# Biaxial strain in the (0001) plane needed for the target density of Si7Ge3 (R3m)

This report tracks a search for the biaxial strain in the (0001) plane that brings the density of Si7Ge3 (R3m) to 3.27 g/cm³ within 0.01 g/cm³, using PET-OMAD-S in UPET. Only the settings -1, 0, +1 and +2 % are available for runs.

The first result, at 0 %, is 3.31 g/cm³. The value so far is too high. Since stretching a crystal usually lowers its density, the next run used +1 %, which gave 3.27 g/cm³. The target, 3.27 g/cm³, is met within tolerance. Search complete.